## Screening crystals of space group R3m for a specified effective electron mass

Which of 11 crystals of space group R3m has an effective electron mass of 0.188 mₑ, within 0.030 mₑ? The effective electron mass is calculated for one candidate at a time with PBE+D3(BJ) in VASP. Previously calculated band gap for each candidate:

| candidate | band gap (eV) |
|---|---|
| TaNbMo2O11 | 2.4 |
| LiInPI | 0.6 |
| Bi3SbS6 | 0.4 |
| LiInPBr | 0.8 |
| InSb3S6 | 0.4 |
| Zr2BrN2Cl | 1.6 |
| CdSnS2 | 0.6 |
| In2PCl | 1.2 |
| K4PbTeC | 0.9 |
| LiInPCl | 1.0 |
| AlGaSbAs | 0.4 |

Among crystals of space group R3m, a larger band gap mostly goes with a larger effective electron mass, according to earlier results. The search uses this.

Run 1 is K4PbTeC. Its effective electron mass is 1.570 mₑ. The value is above the target, so Bi3SbS6 comes next. Its band gap, 0.4 eV, is smaller, and its result is 0.214 mₑ. This is the crystal that was looked for, after two runs.